The aim is to find the pressure that brings the band gap of MgSnO2 (P4mm) to 1.120 eV, within 0.050 eV. We answer this with LDA in VASP. The available settings are limited to 0, 2, 4, 6 and 8 GPa.

The search begins at 4 GPa, which gives 0.848 eV. The value falls short of the target. To find the direction, we run a second calculation at 6 GPa, which gives 0.634 eV. A straight line through the last two runs reaches the target at about 1.5 GPa. The nearest available setting is 2 GPa, which gives 1.097 eV. This lies within the tolerance of the target, and the search ends here.